**Biaxial strain in the (001) plane needed for a chosen density in Mn6AlGa (Cmmm)**

At which biaxial strain in the (001) plane does the density of Mn6AlGa (Cmmm) reach 7.33 g/cm³, within 0.01 g/cm³? Calculations with PBEsol in VASP 6.6.1 are used to find out. The available settings are limited to 0, +0.8, +1.6 and +2.4 %.

We start at 0 %, which gives 7.41 g/cm³.
The value so far is too high. Since stretching a crystal usually lowers its density, the next run uses +0.8 %, which gives 7.33 g/cm³.
This result is within tolerance, and the search is done.